Among 13 crystals of space group I4/mmm, we look for one whose volume per atom is 11.464 Å³, to within 0.900 Å³. Each candidate is calculated in turn with PBE, using GPAW 26.7.0.

The following table lists the known mean atomic mass of every candidate.

| candidate | mean atomic mass (u) |
|---|---|
| LaOs2Si2 | 115.1 |
| ScAu2 | 146.3 |
| TiAl2W | 71.4 |
| Ta2Te5 | 142.8 |
| LaNi2B2C | 48.3 |
| HfTi2N3 | 52.7 |
| BaMo2As2 | 95.8 |
| Sr4As2O | 73.8 |
| Cd3Te2S | 104.1 |
| SnPb3Te2Se2 | 144.2 |
| BaLi2Se2 | 61.8 |
| VO | 33.5 |
| Mo | 96.0 |

Earlier results for crystals of space group I4/mmm show that those with a higher mean atomic mass mostly have a larger volume per atom. This guides the choice of the next candidate.

We begin with BaLi2Se2 and obtain 23.537 Å³. To bring the value down, we move to a lower mean atomic mass and take VO, at 33.5 u. The calculation gives 9.833 Å³. The two latest results, taken on a straight line, point to a mean atomic mass of roughly 36.9 u. We choose LaNi2B2C, whose mean atomic mass of 48.3 u is the nearest remaining, and obtain 11.779 Å³. The calculation for LaNi2B2C gives 11.779 Å³, which meets the target. In all, three runs were needed.